**Setting the volume per atom of Ca4LiB3N6 (Im-3m) by adjustment of the share of Ca replaced by Mg**

To find the share of Ca replaced by Mg that brings the volume per atom of Ca4LiB3N6 (Im-3m) to 11.2 Å³ within 0.1 Å³, a series of PBEsol calculations was run in the unnamed code. Calculations are, however, available only at 0, 25, 50, 75 and 100 %, so the answer must be drawn from these settings alone.

Starting at 100 %, one obtains 10.3 Å³.

At the extreme setting tried first, the value came out too low. This leaves only the settings on one side of it, and of these 50 % is the next to be tried, yielding 11.2 Å³. This agrees with the target of 11.2 Å³ to within the tolerance, and the search ends after two runs.